Finding the strain along [001] under uniaxial stress at which Mo (bcc) reaches a wanted transverse strain

This search targets a transverse strain of 0.3 % (within 0.1 %) for Mo (bcc), varying the strain along [001] under uniaxial stress. All runs use spline MEAM in LAMMPS. Runs can be performed at -2.4, -1.2, +1.2 and +2.4 %, but not at any intermediate setting.

Starting at -2.4 %, we obtain 0.6 %. The value we have is too high, and a crystal that is stretched in one direction usually shrinks across it. This places the next run at -1.2 %, which returns 0.3 %. This is within the tolerance, so the search ends here after two runs.